# Lattice parameter b of In2AsP (Cm) as a function of share of In replaced by Al

The question is which share of In replaced by Al brings the lattice parameter b of In2AsP (Cm) to 4.23 Å, with a tolerance of 0.01 Å. It is answered with r2SCAN calculations in VASP. The available settings are limited to 0, 16.7, 66.7, 83.3 and 100 %.

The search begins at 16.7 %, which gives 4.19 Å. Too low so far. To find out which way to go, a second run is made at 66.7 %, with the result 4.03 Å.

Fitting a straight line to the last two results puts the target near 4 %. The run is made at 0 %, the nearest available setting, giving 4.25 Å. The target of 4.23 Å lies between the results for the neighbouring settings 0 % and 16.7 %. Neither result is within the tolerance, so the search ends without a match. The closest is 0 % at 4.25 Å, and linear interpolation places the target near 6 %.

All runs are summarised below in order of execution.

| share replaced (%) | b (Å) |
|---|---|
| 16.7 | 4.19 |
| 66.7 | 4.03 |
| 0 | 4.25 |